**A target band gap for Ag2O (Pn-3m) and the biaxial strain in the (001) plane that yields it**

This search concerns Ag2O (Pn-3m). We want its band gap to come to 1.10 eV, within 0.01 eV, by choosing the biaxial strain in the (001) plane. Each setting is calculated with HSE06 in Quantum ESPRESSO. These calculations start from structures relaxed with r2SCAN. Only a fixed set of settings is available. These are 0, +0.75, +1.5 and +2.25 %.

We begin with 0 %. This gives 1.14 eV. The first run was made at an extreme setting. Its result was too high. That leaves only the settings on one side. The next choice is +0.75 %, which gives 1.10 eV. The tolerance is met. The search took two runs in total.